Using VASP 6.6.1 with PBEsol, we search for the strain along [100] under uniaxial stress that gives Na2HgO2 (I4/mmm) a band gap of 1.646 eV, accepting any result within 0.004 eV of this value. Only the settings -1.5, -1, -0.5 and 0 % are admissible in the runs, which means that the search proceeds over these values alone.

A first calculation at 0 % gives a value of 1.737 eV. With the first run placed at the outermost setting and its result above the target, every remaining candidate lies on one side. The next step is -0.5 %, and it gives 1.708 eV. Drawing a straight line through the two most recent results, we estimate that the target is reached near -1.57 %. We therefore run at -1.5 %, the closest available setting, and obtain 1.648 eV. The target of 1.646 eV is thus met within the tolerance, which concludes the search.